Determination of the pressure at which LiCl (rock salt) attains a target lattice parameter a

The question addressed was at which pressure the lattice parameter a of LiCl (rock salt) attains 4.9879 Å, within 0.0200 Å. It was answered by CHGNet 0.3.0+D3(BJ) calculations performed with the chgnet package. For this search, computations are limited to the settings 0, 3, 6 and 12 GPa.

At 3 GPa, a value of 4.9352 Å was obtained in the first run.

A value that is too low has been obtained up to this point. Since pressure usually shortens the lattice parameters, the setting 0 GPa is selected next, and the result is 5.0449 Å.

No setting is found that meets the tolerance. The results for the neighbouring settings 0 GPa and 3 GPa enclose the target of 4.9879 Å without reaching it closely enough. The best result, 4.9352 Å, is recorded for 3 GPa. Linear interpolation gives about 1.6 GPa as the point where the target would be met.